Finding the pressure that gives Sc3GaO6 (R-3) the wanted volume per atom

At which pressure does the volume per atom of Sc3GaO6 (R-3) reach 11.1 Å³, within 0.1 Å³? We answer this with calculations using MACE-MPA-0 in MACE. The available settings are 0, 3, 6 and 12 GPa, and runs can only be done at these values.

We start at 0 GPa and get 12.0 Å³.
The current result is too high. We can use what we know, namely that pressure lowers the volume per atom, to pick 6 GPa as the next setting. It gives 11.5 Å³.
With a straight line through the two latest results, we expect the target near 10.8 GPa. The nearest setting we have is 12 GPa, and there we get 11.1 Å³.
We have hit the target of 11.1 Å³ closely enough, so no more runs are needed. In total the search took three runs.